## Screening crystals of space group Pm that contain phosphorus for a given density

Search over 15 crystals of space group Pm that contain phosphorus for a density of 5.608 g/cm³, within 0.200 g/cm³. Method: PBEsol. Program: VASP 6.6.1. One candidate per run.

For every candidate, the mean atomic mass is already known. It is listed below.

| candidate | mean atomic mass (u) |
|---|---|
| Ga2AsP | 61.3 |
| ScAl4Ga2InP8 | 40.9 |
| Al2Ga4SbP5 | 50.8 |
| Ga3InSbAs2P | 78.3 |
| Cu4BiP3S4 | 57.0 |
| Al2Tl2SbAsP2 | 90.2 |
| GaIn2BP4 | 54.3 |
| Cr3Ru3P2 | 65.1 |
| AlGaIn6P8 | 64.6 |
| In6SbAsP4 | 84.1 |
| Al2GaBP2N2 | 28.1 |
| SbAs2P | 75.6 |
| Al3Ga2InP6 | 43.4 |
| Mn3FeCo4P4 | 48.4 |
| Co2Sb2PS | 70.7 |

Trend for crystals of space group Pm that contain phosphorus: higher mean atomic mass, mostly higher density. Used to guide the search.

Cu4BiP3S4 is calculated first. It gives 5.100 g/cm³. Too low, so the search moves to a higher mean atomic mass. AlGaIn6P8 has 64.6 u and gives 4.458 g/cm³. For AlGaIn6P8, the value moved the wrong way. The mean atomic mass is not the only factor. The search goes on. With the result too low, a higher mean atomic mass was called for, and Ga3InSbAs2P (78.3 u) came next, giving 5.251 g/cm³. Linear estimate: a mean atomic mass of about 84.5 u. Nearest remaining candidate: In6SbAsP4, with 84.1 u. Result: 5.123 g/cm³. The rule of thumb fails for In6SbAsP4. Its result lies further from the target. Other things than the mean atomic mass matter too. Search continues. Since the value is too low, Al2Tl2SbAsP2 is chosen next for its higher mean atomic mass of 90.2 u. It yields 5.720 g/cm³. This is the crystal searched for. The search ends.